### Finding the pressure that gives AlInO3 (P6_3/mmc) the wanted mean nearest-neighbour distance

Task: find the pressure at which the mean nearest-neighbour distance of AlInO3 (P6_3/mmc) reaches 1.9261 Å, within 0.0010 Å. We answer this with PET-OMat-S+D3(BJ) calculations in UPET. The available settings are 0, 3, 6 and 9 GPa. No other values can be used.

Run 1 is at 0 GPa. We get 1.9463 Å. The current value is too high. Because pressure usually brings the atoms closer together, the next setting is 3 GPa. This run gives 1.9359 Å. A straight line through the last two points crosses the target near 5.8 GPa. The closest setting we can run is 6 GPa. It gives 1.9261 Å. We are close enough to 1.9261 Å now, so we stop. In total we made three runs.

The table below lists all runs in the order in which they were made.

```
pressure (GPa)  mean nearest-neighbour distance (Å)
0                                            1.9463
3                                            1.9359
6                                            1.9261
```